# Crystals that contain strontium: search by mean nearest-neighbour distance

Target: a mean nearest-neighbour distance of 2.178 Å ± 0.030 Å, among 12 crystals that contain strontium. Each mean nearest-neighbour distance is calculated individually with r2SCAN+D3(BJ) in the unnamed plane-wave code. The candidates and their known mean atomic masses are listed here.

```
candidate,structure,mean atomic mass (u)
Sr3LiTaO6,R-3c,49.7
SrZnSO,Cmcm,50.3
BaSr2O3,Cmcm,60.1
SrTiO3,R3c,36.7
SrSiO3,cubic perovskite,32.7
BaSr5O6,P-62m,56.0
Sr4CaO5,I4/m,47.1
SrClF,P4/nmm,47.4
SrHfO3,P4/mbm,62.8
Ba3SrO8,Immm,52.3
Sr3LiNbO6,R-3c,41.7
BaSrTe2,P4/mmm,120.0
```

For crystals that contain strontium, earlier results link a higher mean atomic mass to a larger mean nearest-neighbour distance in most cases. This trend guides which candidate is tried next. For BaSr2O3, the first candidate, the calculated mean nearest-neighbour distance is 2.547 Å. That is too high, so a crystal with a lower mean atomic mass comes next: Sr3LiNbO6, with a mean atomic mass of 41.7 u. It gives 2.149 Å. This crystal matches the target of 2.178 Å, and the search ends after two runs.